### A target minimum direct gap among crystals that contain calcium

We have 9 crystals that contain calcium and want the one whose minimum direct gap is 4.602 eV, give or take 0.200 eV. Using DD-RSH-CAM in VASP, we compute the minimum direct gap candidate by candidate. The geometries come from an earlier relaxation with r2SCAN. Here are the candidates with their known mean atomic mass:

| candidate | structure | mean atomic mass (u) |
|---|---|---|
| Sr2CaO3 | P-3m1 | 44 |
| SrCa2P2 | P-3m1 | 46 |
| Sr2CaTe3 | P-3m1 | 100 |
| CaMoO4 | I4_1/a | 33 |
| Ba2Na4SrCaBi4 | C2/m | 111 |
| Ba2SrCaLi4Bi4 | C2/m | 106 |
| Ca2MgO3 | P-3m1 | 25 |
| Ca3HfSnO7 | I4mm | 44 |
| Sr2CaS3 | P-3m1 | 52 |

For crystals that contain calcium, earlier results suggest a simple rule: a higher mean atomic mass mostly means a smaller minimum direct gap. We follow it here.

First up is CaMoO4, with a minimum direct gap of 6.468 eV. Too high, so we move to a higher mean atomic mass and try Sr2CaS3 (52 u), which gives 4.701 eV. Close enough to 4.602 eV. This crystal is the one we were after.